Screening crystals that contain gallium for a target minimum direct gap

Question: which of 12 crystals that contain gallium has a minimum direct gap of 1.29 eV, within 0.08 eV? The minimum direct gap is calculated for one candidate at a time with optB88-vdW in CP2K.

Below are the candidates with their mean nearest-neighbour distance, obtained in earlier calculations.

```
candidate    structure  mean nearest-neighbour distance (Å)
GaInSeS            R3m                               2.5424
AlGa4N5            R3m                               1.9495
LiGaSeS     I2_12_12_1                               2.3878
GaInO3        P6_3/mmc                               2.0196
Na2GaInS4          I-4                               2.4563
GaInO3              R3                               2.0218
Al6GaAs6P          R3m                               2.4625
Al3Ga2As5          R3m                               2.4850
GaInSe2         P6_3mc                               2.6076
Al3GaAs2P2        P3m1                               2.4218
GaIn2P3           Imm2                               2.4609
Sc3GaO6             R3                               2.0205
```

Within crystals that contain gallium, the mean nearest-neighbour distance and the minimum direct gap have tended to move in opposite directions: those with a larger mean nearest-neighbour distance mostly have a smaller minimum direct gap. This informs the choice.

Starting with GaInSeS gives a minimum direct gap of 0.32 eV. Next, LiGaSeS, picked for its smaller mean nearest-neighbour distance of 2.3878 Å because the last value was too low. It returns 2.28 eV. Linear estimate from the last two results: a mean nearest-neighbour distance of about 2.4659 Å. The closest candidate left is Al6GaAs6P, at 2.4625 Å, which yields 1.32 eV. Target of 1.29 eV met. This crystal is the one the search was after.